### Adjusting the biaxial strain in the (001) plane to reach a required volume per atom of GaAlSb2 (P-4m2)

At which biaxial strain in the (001) plane does the volume per atom of GaAlSb2 (P-4m2) come to 29.2 Å³, within 0.1 Å³? This was determined from PBEsol calculations in Quantum ESPRESSO. Calculations can be carried out at -1.2, 0, +1.2 and +2.4 % only.

Starting at -1.2 %, the result is 28.4 Å³. The value so far is too low. Since stretching a crystal usually gives it more volume, the next run uses 0 %, which gives 28.8 Å³. A linear estimate from the last two runs puts the target at about +1.2 %. The closest setting available, +1.2 %, was used and gives 29.2 Å³. The target of 29.2 Å³ is thus met within tolerance, and the search stops here.